We set out to find which of 9 crystals with the fluorite structure that contain hydrogen has a maximum zone-centre phonon frequency without LO shift of 958.1 cm⁻¹, within 20.0 cm⁻¹, calculating the maximum zone-centre phonon frequency without LO shift with PBEsol in GPAW for one candidate at a time. The table below lists the volume per atom of the candidates, taken from calculations carried out earlier.

| candidate | volume per atom (Å³) |
|---|---|
| NbH2 | 7.65 |
| LuH2 | 10.15 |
| CaH2 | 12.86 |
| VH2 | 6.07 |
| LaH2 | 14.60 |
| TiH2 | 6.98 |
| CrH2 | 5.55 |
| HfH2 | 8.57 |
| ScH2 | 8.77 |

Earlier results for crystals with the fluorite structure that contain hydrogen show that those with a larger volume per atom mostly have a lower maximum zone-centre phonon frequency without LO shift, and this was used to guide the choice of candidates. We began with TiH2 and obtained a maximum zone-centre phonon frequency without LO shift of 1318.9 cm⁻¹. With the value above the target, we moved to CaH2, whose volume per atom of 12.86 Å³ is larger, and found 941.5 cm⁻¹. That matches the target of 958.1 cm⁻¹, and the search was complete.